# Selecting from crystals of space group C2/m by mean nearest-neighbour distance

Among 16 crystals of space group C2/m, we look for a mean nearest-neighbour distance of 2.354 Å, to within 0.040 Å, running PET-OMat-S in UPET 0.3.1 for one candidate after another.

Already known for every candidate is its mean atomic mass, given here.

```
candidate,mean atomic mass (u)
Sn2TeS,99
Pb5TeSe4,148
AgMo7,97
FeSe4,74
TaNbMo2,116
TaW6,183
PdBi2,175
CsLiAu2S2,100
MnRhSb6,111
La5Si5I3,94
GePbI4,131
FeMoB8,24
Nb4V2C3N3,46
ZrHf3N4,85
Sc7GaN8,31
Ni2Ag3,88
```

Among crystals of space group C2/m, earlier results show that a higher mean atomic mass mostly goes with a larger mean nearest-neighbour distance, and the choice follows this.

The first candidate is AgMo7, and its mean nearest-neighbour distance comes out as 2.694 Å.

Too high. Turning to a lower mean atomic mass, the next candidate is Nb4V2C3N3 (46 u), which gives 2.141 Å.

Drawing a straight line through the last two points suggests a mean atomic mass of roughly 66 u, so FeSe4 (74 u) is next. It gives 2.364 Å.

That matches the target of 2.354 Å, so this is the crystal the search was looking for. Total: three runs.